A chosen band gap for Ta2O5 (C2/c), reached by varying the pressure

We look for the pressure that brings the band gap of Ta2O5 (C2/c) to 3.237 eV (tolerance 0.009 eV), calculating with PBEsol in the unnamed code. Keep in mind that runs are restricted to 0, 3, 6 and 9 GPa.

We start at 0 GPa and get 3.160 eV. Too low on the first run, at the edge of the range. Only one direction is left to search. With 6 GPa, the result is 3.289 eV. A straight line through the last two runs reaches the target at about 3.6 GPa. The nearest available setting is 3 GPa, which gives 3.232 eV. This meets the target, and we stop.